Matching a wanted c-axis lattice thermal conductivity at 300 K in WS2 (P6_3/mmc) by changing the pressure

The question is at which pressure the c-axis lattice thermal conductivity at 300 K of WS2 (P6_3/mmc) reaches 11 W/(m K), within 1 W/(m K). I answer it with r2SCAN+D3(BJ) calculations in VASP 6.6.1. I can run the calculations at 0, 2, 4 and 6 GPa and at no other settings.

Starting at 0 GPa, I get a value of 4 W/(m K).

A value below the target came from the very first run, which used an extreme setting. Only the settings on the opposite side are left, and 4 GPa is tried next, giving 11 W/(m K). It falls within the tolerance, which ends the search after two runs.